# Tuning the band gap of As (Cmce) through the number of layers

The aim of this part of the work was to locate the number of layers for which the band gap of As (Cmce) equals 0.185 eV within a tolerance of 0.040 eV. The calculations were carried out with r2SCAN+rVV10 in VASP. The geometries underlying these results were relaxed with r2SCAN+D3(BJ) in a preceding step. Since runs are possible only at 1, 2, 3 and 5 layers, the answer is restricted to these values.

The first calculation, at 2 layers, gives 0.586 eV. Being too high, this result called for a second run to establish the direction of change. At 1 layer, we obtain 1.015 eV. As the last step went in the wrong direction, we turned to the other side and calculated at 3 layers, which gives 0.387 eV. The last step moved the value in the right direction but not far enough, so we continued to 5 layers, which gives 0.213 eV. This value lies within the tolerance, so the search was complete after four runs.